It is to be determined which of 11 crystals of space group P3m1 reaches a minimum optical phonon frequency of 93.6 cm⁻¹, with a tolerance of 5.0 cm⁻¹. The calculations are run one candidate at a time in Quantum ESPRESSO, with rev-vdW-DF2.

The mean atomic mass is already known for each candidate and is listed below.

```
candidate	mean atomic mass (u)
TiWTe3Se	115.58
Ag2PbBiI	151.76
Cd2PI	95.67
Mo2TeSeS2	77.10
B2CS	16.42
WMoTe3S	115.77
Ag2PbAsI	124.95
AlSiPS	29.53
AlBCO	16.45
AlSnPS	52.18
PbIBr	138.00
```

Among crystals of space group P3m1, a higher mean atomic mass has mostly been found together with a lower minimum optical phonon frequency in earlier results. The choice of the next candidate was guided by this. AlSnPS is calculated first, and its minimum optical phonon frequency comes out as 69.0 cm⁻¹. The result is below the target. AlSiPS, whose mean atomic mass is lower (29.53 u), is calculated next, and 92.0 cm⁻¹ is obtained. This crystal matches the target of 93.6 cm⁻¹ within the tolerance and is taken as the result of the search.